## Finding the biaxial strain in the (001) plane that gives ErZnPb (half-Heusler) the wanted density of states near the Fermi level

This search concerns ErZnPb (half-Heusler). We want the biaxial strain in the (001) plane at which its density of states near the Fermi level is 2.411 states/eV per atom, within 0.006 states/eV per atom. All runs use PBEsol in VASP 6.6.1. Pick the setting from this list: -3, -1.5, 0, +1.5 and +3 %. Other values cannot be run.

We start at 0 %. The result is 2.340 states/eV per atom. The value is too low. We do not yet know the direction. A second run at +3 % gives 2.413 states/eV per atom. With 2.413 states/eV per atom at +3 %, the target is met. In total we made two runs.